**LuAlNiRe (F-43m): finding the biaxial strain in the (001) plane that gives a chosen volume per atom**

At what biaxial strain in the (001) plane does the volume per atom of LuAlNiRe (F-43m) reach 15.545 Å³, within 0.020 Å³? Calculations with PBEsol in VASP answer this question. Calculations can be run only at the settings 0, +1.2, +2.4 and +3.6 %.

The search starts at +3.6 %, where the value is 15.901 Å³.

At this stage the value is too high. Because stretching a crystal usually gives it more volume, the search moves to +1.2 %. The result is 15.553 Å³.

The tolerance is satisfied. The search therefore ends.